The question: at which biaxial strain in the (110) plane does the mean nearest-neighbour distance of Si (diamond) reach 2.3660 Å, within 0.0020 Å? Calculations with r2SCAN in VASP answer it. Runs are available only at -1.5, -0.75, 0, +0.75 and +1.5 %.

At 0 %, the first run yields 2.3555 Å.

At this point the value is too low. A known fact helps here: stretching a crystal usually moves its atoms apart. It points the search toward +1.5 %. The value for +1.5 % is 2.3650 Å. The target was 2.3660 Å. This result lies within the tolerance, so we stop after two runs.